**Finding the biaxial strain in the (001) plane at which ZnCu2O4 (I4_1/a) has the desired in-plane stress**

The question is at which biaxial strain in the (001) plane the in-plane stress of ZnCu2O4 (I4_1/a) reaches -7.439 GPa, within 0.600 GPa. I answered it with r2SCAN calculations in VASP. The set of possible settings is fixed: -2.4, -1.2, +1.2 and +2.4 %.

A first calculation at -1.2 % returns -3.626 GPa. So far the value is too high. The next setting follows from the fact that more stretching needs more tensile stress, which points to -2.4 %. Its result is -7.695 GPa. That is within the tolerance, so the search stops here. Between the calculated points, -7.439 GPa would be hit at about -2.32 %.